Which of 8 crystals that contain nitrogen has a mean nearest-neighbour distance of 1.90 Å, within 0.02 Å? The mean nearest-neighbour distance is calculated with PET-OMat-S in UPET 0.3.1, one candidate at a time. The table below lists the candidates with their mean atomic mass, which is already known.

```
candidate,mean atomic mass (u)
Ga2B3SbN6 (P3m1),31.47
Y3Te3N (P-62m),94.79
TaW3N4 (P-3m1),98.56
TaWN (R-3m),126.27
YInN2 (Pm),57.94
Nb4AlN5 (C2/m),46.86
Ta3CrMo2N6 (P3m1),72.57
GaInSbN (Pm),80.08
```

Among crystals that contain nitrogen, a higher mean atomic mass mostly goes with a larger mean nearest-neighbour distance, according to earlier results. This helps us choose the next candidate. A calculation for Y3Te3N comes first and yields 2.59 Å. We are above the target, so we move to Ga2B3SbN6, with a lower mean atomic mass of 31.47 u. Its result is 1.71 Å. From a straight line through the last two results we estimate a mean atomic mass of 45.14 u. The nearest candidate left is Nb4AlN5, with 46.86 u, giving 2.10 Å. After three runs, the search ends without finding the crystal. The rule we followed and the values already computed point to a mean atomic mass somewhere between 31.47 u and 46.86 u. None of the remaining candidates lies in that window. Of all the results, that of Ga2B3SbN6 came closest, at 1.71 Å.